# Finding the pressure that gives Co3RuSi8 (C2/m) a target lattice parameter b

Runs with PBE in GPAW are used to find the pressure at which the lattice parameter b of Co3RuSi8 (C2/m) equals 3.8110 Å within 0.0060 Å. Calculations are available only at the following settings: 0, 5, 10 and 20 GPa.

The search begins at 20 GPa, with a result of 3.6912 Å. The value so far is too low. Since pressure usually shortens the lattice parameters, the next run moves to 10 GPa, which gives 3.7435 Å. Drawing a straight line through the last two results puts the target near -2.9 GPa. At the nearest setting, 0 GPa, the result is 3.8111 Å. That falls within the tolerance, which ends the search. It took three runs in total.